Using MACE-MPA-0 in MACE, the maximum zone-centre phonon frequency without LO shift of 10 crystals that contain lead is calculated one candidate at a time until one lies within 20.0 cm⁻¹ of 752.0 cm⁻¹. For each candidate, the mean nearest-neighbour distance from earlier calculations is given in the table.

```
candidate   structure  mean nearest-neighbour distance (Å)
Ru2SiPb          P2_1                                 2.49
SiPb3             R3m                                 2.78
Ba2ZrPbO6        I4/m                                 2.27
Sr2NbPbO6        P4mm                                 2.18
Zn5PbTe5Se       P3m1                                 2.68
Zr2HfPb3S9       P3m1                                 2.58
Zr4Hf3Pb         Pmm2                                 3.14
GePb4C3          Amm2                                 2.36
PbSnS2         P4/mmm                                 2.97
Sc2PbB2Se7        R32                                 2.18
```

For crystals that contain lead, earlier results indicate that the maximum zone-centre phonon frequency without LO shift is mostly lower where the mean nearest-neighbour distance is larger. The choice of candidates follows this.

The search begins with Zr2HfPb3S9. Its maximum zone-centre phonon frequency without LO shift is 383.2 cm⁻¹. This lies below the target. With its smaller mean nearest-neighbour distance of 2.18 Å, Sr2NbPbO6 is calculated next and gives 759.4 cm⁻¹. With a result inside the tolerance, this is the crystal sought, found after two runs.